The question here is at which strain along [1-100] under uniaxial stress the volume per atom of Al3NiPt (P3m1) reaches 15.110 Å³, within 0.010 Å³. We answer it with MACE-MPA-0 calculations in MACE 0.3.16. Only a fixed set of settings is available for runs, namely -1.6, -0.8, 0, +0.8 and +1.6 %.

Starting at +0.8 %, we get 15.165 Å³. Given that stretching a crystal usually gives it more volume, and with the last value too high, the search moves on to -0.8 %. That run gives 15.055 Å³. A straight line through the last two runs reaches the target at about 0.00 %. The nearest available setting is 0 %, which gives 15.110 Å³. This falls inside the tolerance, so the search is finished.